Target: a minimum direct gap of 1.08 eV for Al2Ga6AsP7 (P3m1), with a tolerance of 0.02 eV. We vary the biaxial strain in the (0001) plane and calculate each case with PBEsol in VASP. Any run has to use one of 0, +0.75, +1.5 and +2.25 %. Settings in between are not available.

The first calculation is at 0 %, and it gives 1.22 eV.
The first run used an end of the available range and gave a value above the target. Only settings on one side remain, so +0.75 % is run next. It gives 1.12 eV.
Right direction, too short a step. At +1.5 %, further on, we get 1.01 eV.
+0.75 % and +1.5 % are neighbouring settings, and the target of 1.08 eV lies between their results. Neither result is within the tolerance, though. The closer one is +0.75 %, at 1.12 eV. A straight line between the two results reaches 1.08 eV at about +1.02 %.